Which of 11 crystals that contain sulfur has a density of 5.58 g/cm³, within 0.10 g/cm³? To answer this, the density is calculated for one candidate at a time with PBE in GPAW 26.7.0.

Known values of mean atomic mass for the candidates are as follows.

| candidate | mean atomic mass (u) |
|---|---|
| Na2TaNbS6 (R3) | 51.22 |
| AgSbS2 (R3m) | 73.44 |
| Pt2Te2SeS (Pm) | 126.07 |
| GeS (rock salt) | 52.34 |
| Y4P2SeS2 (P-42m) | 62.30 |
| Ti4TeS3 (P-6m2) | 51.91 |
| In2CuAgS4 (I-4) | 66.16 |
| Ge3Se2S (P-3m1) | 67.98 |
| KS (P-62m) | 35.58 |
| HgSO4 (F-43m) | 49.44 |
| Sn3TeS2 (P-3m1) | 91.31 |

Among crystals that contain sulfur, a higher mean atomic mass has mostly gone with a higher density in earlier results, and the choice of candidates is guided by this.

The first candidate is HgSO4, with a density of 3.18 g/cm³.

The result is below the target, which points to a crystal with a higher mean atomic mass. Sn3TeS2, whose mean atomic mass is 91.31 u, gives 5.56 g/cm³.

The search therefore ends here, after two runs, with this crystal as the answer.